**Search among crystals of two elements for a given minimum direct gap**

Using TPSS in VASP 6.6.1, candidates from 14 crystals of two elements are calculated one after another to find a minimum direct gap of 3.477 eV, within 0.200 eV. Before these calculations, all structures were relaxed with PBE. For every candidate, the known mean atomic mass is given in the following table.

| candidate | structure | mean atomic mass (u) |
|---|---|---|
| Ge3N4 | I-43d | 39.1 |
| SiO2 | P4_12_12 | 20.0 |
| ZrO2 | Pnma | 41.1 |
| ZnS | R3m | 48.7 |
| TiO2 | P6_222 | 26.6 |
| Ta2O5 | I4/mmm | 63.1 |
| SiS2 | I-42d | 30.7 |
| SiC | P3m1 | 20.0 |
| Si13Ge | R3m | 31.3 |
| Li3As | Fm-3m | 23.9 |
| Al2O3 | R-3c | 20.4 |
| Si3Ge | P2_1/m | 39.2 |
| SnS2 | Fd-3m | 60.9 |
| SiGe | Cm | 50.4 |

Among crystals of two elements, a higher mean atomic mass has mostly gone with a smaller minimum direct gap in earlier results. The choice of candidates follows this trend.

Starting with SiGe, the calculation gives 0.587 eV. The value lies below the target, so the search turns to a lower mean atomic mass and takes TiO2, at 26.6 u. This gives 3.510 eV. With this result, the crystal sought has been found.